The task is to find, among 12 crystals that contain aluminium, one whose elastic constant C11 is 473 GPa to within 10 GPa. Each candidate is calculated in turn with PET-OMat-S in UPET 0.3.1. We start from known values. The volume per atom of each candidate has been calculated before, and the table shows the results.

```
candidate	structure	volume per atom (Å³)
NbAlC2	R-3m	10.675
Al4Ir2Ru2Mo	P3m1	17.103
Al5In3Au4	P-42m	20.667
AlW6SiC4	P-6m2	12.316
NbCr2AlS6	R3	17.947
TiAl3Ni4	Im-3m	12.442
HfCrAlC	P6_3mc	13.886
AlNiCu3	R3m	12.204
Al4GeC2	R3m	14.484
Al2Ga6AsP7	P3m1	21.224
AlCuPt	P3m1	14.339
AlIn4Sb5	R3m	35.222
```

Since earlier results for crystals that contain aluminium show the elastic constant C11 mostly falling as the volume per atom rises, we choose candidates with this in mind.

Starting with HfCrAlC, we find an elastic constant C11 of 268 GPa. Too low. We therefore choose NbAlC2, whose volume per atom is smaller (10.675 Å³), and find 474 GPa. We have found the crystal we were looking for, which ends the search.